The target is a mean nearest-neighbour distance of 2.2278 Å for YSc2InN4 (P4mm), with a tolerance of 0.0010 Å. We vary the pressure and compute each setting with PBE in ABINIT. The setup permits runs at 0, 2.5, 5 and 7.5 GPa. No intermediate or further settings enter the calculation.

Starting at 0 GPa, we find 2.2426 Å. The current value is too high. Since pressure usually brings the atoms closer together, the search moves to 5 GPa, which gives 2.2277 Å. This is close enough to the target of 2.2278 Å, and the protocol ends after two runs.